### Matching a target volume per atom within crystals of space group P6_3/mmc

Which of 9 crystals of space group P6_3/mmc has a volume per atom of 10.07 Å³, within 0.50 Å³? The volume per atom is calculated with PET-OMat-S in UPET, one candidate at a time. The search is guided by the mean atomic mass, which is known for all candidates:

```
candidate  mean atomic mass (u)
CeIrAs                   135.75
Pr2Ni2I                  105.22
Hf2S                     129.68
YAl3NiPd                  55.83
ScCrC2                    30.24
ScInS2                    55.97
GaAgO2                    52.40
Ni3Sn                     73.70
C                         12.01
```

Among crystals of space group P6_3/mmc, earlier results show a common trend: the higher the mean atomic mass, the larger the volume per atom, in most cases. This trend directs the search.

The search begins with CeIrAs, and the result is 20.56 Å³. The value is too high. Moving to a lower mean atomic mass, we calculate Ni3Sn, whose mean atomic mass is 73.70 u, and obtain 12.90 Å³. A linear estimate places the target near a mean atomic mass of 50.78 u. The next candidate is GaAgO2 (52.40 u), the closest of those remaining, with a result of 12.51 Å³. A candidate with a lower mean atomic mass should bring the value down. The next one is ScCrC2, whose mean atomic mass is 30.24 u, and it gives 10.28 Å³. With a result this close to 10.07 Å³, this crystal is the one looked for, and the search is complete.